### Films with (100) faces that contain nitrogen: screening by electron affinity

Which of 14 films with (100) faces that contain nitrogen has an electron affinity of 2.331 eV, within 0.100 eV? The electron affinity is calculated with HSE06@PBE in GPAW 26.7.0, one candidate at a time. The geometries were relaxed with PBEsol prior to these calculations.

Known band gap of the candidates, from earlier calculations:

```
candidate       crystal structure    film  band gap (eV)
LiSiNO(100)                Pca2_1  10.4 Å          5.101
ZnSiN2(100)                Pna2_1  10.5 Å          3.485
NaLiAsPN4(100)                I-4  12.4 Å          2.255
Sr2CN2Cl2(100)               C2/m   9.5 Å          4.458
AlGa2P2N(100)                Imm2   3.6 Å          1.965
AlGa4N5(100)                  I-4  10.6 Å          0.595
Si2GeN4(100)               P2_1/m  13.5 Å          2.681
MgGeN2(100)                Pna2_1   5.5 Å          2.737
GaAlN2(100)                Pmn2_1   9.4 Å          3.746
Si2CN4(100)                  Aea2  13.8 Å          5.155
SrZnNF(100)                P4/nmm   7.3 Å          2.103
AlGaInN3(100)                P2_1   9.8 Å          2.570
MgSiN2(100)                Pna2_1  13.2 Å          3.562
NbNO(100)                  I4_1md   7.8 Å          2.915
```

Within films with (100) faces that contain nitrogen, earlier data link a larger band gap with a smaller electron affinity in most cases. This guides the choice, and the rule is not applied beyond films with (100) faces that contain nitrogen.

Starting with Si2GeN4(100), the calculated electron affinity is 5.083 eV. This is too high, so a crystal with a larger band gap is next: Si2CN4(100), with 5.155 eV. It gives 2.315 eV. With this result the crystal meets the target of 2.331 eV, after two runs in all.